The question here is at which pressure the mean nearest-neighbour distance of Pb6Se5S (C2/m) reaches 3.018 Å, within 0.004 Å. I answered it with SevenNet-l3i5 calculations in SevenNet. I could run the calculations only at the following settings: 0, 1, 2 and 4 GPa.

The first run, at 0 GPa, gave 3.060 Å. It is known that pressure usually brings the atoms closer together. Because the current value was too high, this pointed to 2 GPa as the next setting, and the run there gave 3.020 Å. This falls within the tolerance, and the search was complete.